The aim was a uniaxial stress of 7.1 GPa for TiVCN (R3m), within 0.8 GPa, by varying the strain along [1-100] under uniaxial stress. Calculations used PET-OMat-S in UPET 0.3.1. Only -2, -1, +1 and +2 % are available as settings for the runs.

The run at -1 % gives -3.8 GPa. The current result is too low. Because more stretching needs more tensile stress, the search moved to +1 %, which gave 3.6 GPa. From a straight line through the last two results, the target lies at about +1.9 %. At +2 %, the closest setting, the value is 7.2 GPa. The search stops here, since the result matches 7.1 GPa within the tolerance.